I want to know at which biaxial strain in the (001) plane the density of GeSnO4 (I4_1md) reaches 6.66 g/cm³, within 0.02 g/cm³. I answer this with PBEsol calculations in VASP. The available runs cover -1.5, 0, +1.5 and +3 % and nothing in between.

My first calculation is at 0 %. It gives 6.52 g/cm³. With the value too low, I used what is known from physics: stretching a crystal usually lowers its density. That pointed me to -1.5 %, and the run gave 6.65 g/cm³. That is close enough, so no further runs were needed.